## Tuning the in-plane stress of Si5Ge2Sn (P3m1) by biaxial strain in the (0001) plane

At which biaxial strain in the (0001) plane does the in-plane stress of Si5Ge2Sn (P3m1) come to 1.503 GPa, within 0.300 GPa? I used r2SCAN calculations in VASP to find out. I can only run the calculation at the following settings: -1.6, -0.8, +0.8 and +1.6 %.

A first calculation at -0.8 % gives -1.531 GPa. So far the value is too low. Since more stretching needs more tensile stress, I moved to +1.6 %, which gives 2.839 GPa.

Taking the last two runs and joining them by a straight line gives about +0.87 % for the target. Running +0.8 %, the closest available, gives 1.475 GPa. The result meets the target of 1.503 GPa within the tolerance, so the search ends after three runs.